The minimum direct gap of ZnO (single layer) is to be brought to 3.367 eV, within 0.030 eV. The required biaxial strain in its plane is found by runs with PBE+D3, done in PySCF. For the structures, an earlier relaxation with PBEsol was used. Available settings: 0, +0.75, +1.5 and +3 %. No other settings can be run.

First, 0 % is tried. It gives 3.598 eV. Too high a value was returned by the first run. That run had been made at an extreme setting. For this reason the remaining candidates all lie on one side, and +1.5 % is taken next. The result is 3.315 eV. Since the target falls between the results at 0 % and +1.5 %, +0.75 % is used next. This gives 3.456 eV. Between +0.75 % and +1.5 %, no further settings are available. The target of 3.367 eV falls between their results, but neither is within the tolerance. The closer value, 3.315 eV, is given by +1.5 %. By a straight line between the two results, the target would be reached at about +1.22 %.